## Selecting one of the crystals that contain tin by shear modulus

The aim was to find, among 10 crystals that contain tin, one whose shear modulus is 42 GPa to within 4 GPa. I used SevenNet-0 in SevenNet 0.13.0 and calculated one candidate at a time.

Values of the mean nearest-neighbour distance from earlier calculations are available for all candidates. They are listed here.

| candidate | structure | mean nearest-neighbour distance (Å) |
|---|---|---|
| HfSi2SnO8 | C2 | 1.685 |
| Rb2SrSnBr6 | P2_1/c | 3.117 |
| SnPb2SeS2 | Cm | 2.908 |
| SiGeSn2O8 | P2 | 1.868 |
| HfGe2SnO8 | Cmmm | 1.951 |
| La2SnPbO2 | P4mm | 2.640 |
| Fe13Sn3 | Pm-3m | 2.477 |
| Co2CuSn | Heusler | 2.575 |
| GeSn2Pb | Pmm2 | 2.779 |
| Si4Ge5Sn | Imm2 | 2.441 |

I relied on a trend seen in earlier results for crystals that contain tin: where the mean nearest-neighbour distance is larger, the shear modulus mostly falls.

I started with Fe13Sn3, which gives 19 GPa. That is too low, so I turned next to a crystal with a smaller mean nearest-neighbour distance: HfGe2SnO8, whose mean nearest-neighbour distance is 1.951 Å. It gives 104 GPa. A straight line through the last two results puts the target at a mean nearest-neighbour distance of about 2.335 Å. Of the remaining candidates, Si4Ge5Sn comes nearest, at 2.441 Å. It gives 25 GPa. After three runs, the search ends without a match. From the results so far and the rule that guided the search, I expected the wanted crystal to have a mean nearest-neighbour distance between 1.951 Å and 2.441 Å, but none of the untried candidates falls in that range. The closest result was that of Si4Ge5Sn, at 25 GPa.